Runs with PBEsol in the unnamed code are used to find the pressure at which Ti2ZnSn (Pmmm) reaches a lattice parameter a of 2.8830 Å. A deviation of up to 0.0020 Å is accepted. Calculations can be done for 0, 1.5, 3, 4.5 and 6 GPa and for no other setting.

At 1.5 GPa, the first run yields 2.9130 Å. So far the result is too high. Since pressure usually shortens the lattice parameters, the next run uses 4.5 GPa. The result is 2.8920 Å. The last two runs, joined by a straight line, hit the target near 5.8 GPa. The closest available setting is 6 GPa, which gives 2.8823 Å. The result lies within the tolerance. No further runs are needed.